## Searching among films with (100) faces for a given ionisation energy

We are given 12 films with (100) faces and wish to find one whose ionisation energy lies within 0.1 eV of 5.7 eV. The ionisation energy is computed for a single candidate at a time, with LDA in GPAW 26.7.0. Earlier calculations have provided the band gap for every candidate. These are collected in the following table.

```
candidate        crystal structure              film  band gap (eV)
SiGe2(100)                  Pmn2_1   3.9 Å, H-capped            2.0
Ti2Ni2SiGe(100)             Pmn2_1             3.6 Å            0.1
Si2GeSn(100)                  Pmma   4.0 Å, H-capped            1.1
Cd2SeS(100)                 Pmn2_1             4.2 Å            2.2
SiGe4(100)                    C2/m  11.4 Å, H-capped            0.9
CO2(100)                  P4_12_12             9.9 Å            4.3
ZrO2(100)                 P4_2/nmc             3.6 Å            3.6
Bi2Se3(100)                   Pnma            11.6 Å            0.9
Al3As2P(100)                 I-4m2             3.9 Å            1.9
LiAgS(100)                    Cmcm             4.5 Å            2.3
Al3AsP2(100)                  Imm2             5.8 Å            0.3
HfO2(100)                 P4_2/nmc             3.5 Å            3.8
```

Previous results for films with (100) faces suggest that a larger band gap generally accompanies a higher ionisation energy. The choice of candidate is guided by this. The first candidate is ZrO2(100), whose ionisation energy comes out at 6.4 eV. Too high, so a smaller band gap is wanted. We take LiAgS(100) (2.3 eV), which yields 5.7 eV. With this result we have found the crystal sought, and the search ends.